## Finding the pressure that gives MgTi2NiO6 (R3) a target lattice parameter c

The target is a lattice parameter c of 13.56 Å (within 0.01 Å) for MgTi2NiO6 (R3). Calculations with PBEsol in VASP locate the required pressure. Runs are available at 0, 2.5, 5 and 7.5 GPa and at no intermediate values.

We start at 0 GPa and obtain 13.75 Å. Because pressure usually shortens the lattice parameters, a result that is too high points to 5 GPa as the next setting. This run gives 13.59 Å. Further along, at 7.5 GPa, the result is 13.52 Å. Since neither 5 GPa nor 7.5 GPa gives a result within the tolerance, no setting is found, even though these neighbours bracket the target of 13.56 Å. The closest is 5 GPa, at 13.59 Å. By linear interpolation, the target corresponds to about 6.1 GPa.